This page records a search for the share of Ge replaced by Si at which the lattice parameter a of TiCo6Ge6 (P6/mmm) comes to 4.8503 Å, with a tolerance of 0.0100 Å. All runs use PBEsol in Quantum ESPRESSO 7.5. The runs are restricted to 0, 33.3, 50, 83.3 and 100 %. No other settings can be used.

The first run, at 33.3 %, gives 4.9116 Å. This is above the target. With only one point, the direction is not yet clear, so we try 50 % next, which gives 4.8809 Å. That was a move in the right direction, though not far enough, so we go on to 100 %, which gives 4.8046 Å. A linear estimate from the last two runs gives about 70 %. The nearest setting we can use is 83.3 %, and it yields 4.8283 Å. The search ends without a match. 50 % and 83.3 % are adjacent settings whose results bracket 4.8503 Å, yet both fall outside the tolerance. 83.3 % comes closest, giving 4.8283 Å. Interpolating linearly between them puts the target at roughly 69 %.